For CaMo6S8 (R-3), we seek the strain along [0001] under uniaxial stress giving a mean nearest-neighbour distance of 2.4296 Å, with a tolerance of 0.0010 Å, from PBEsol calculations carried out in VASP. Calculations are available only at -1.6, -0.8, 0, +0.8 and +1.6 %.

A first run at 0 % returns 2.4219 Å. It is known that stretching a crystal usually moves its atoms apart. As the result was too low, the search moved to +1.6 % and obtained 2.4294 Å. The target of 2.4296 Å is thus met within the tolerance, and the search stops here.